In this example we search for a value of the biaxial strain in the (0001) plane. At that value, the band gap of MgCdSn2O6 (R3) should be 1.213 eV, give or take 0.020 eV. We use PBE in VASP for every run. Only the following settings can be chosen for a run: 0, +1, +2 and +3 %.

First we try 0 %. We obtain 1.596 eV. The first run sat at one end of the range of settings, and its result came out too high. That leaves settings on one side only. The next run, at +1 %, gives 1.485 eV.

Draw a straight line through the last two runs. It reaches the target at about +3.5 %. The nearest available setting is +3 %, which gives 1.226 eV. This value lies within the tolerance. The search ends after three runs.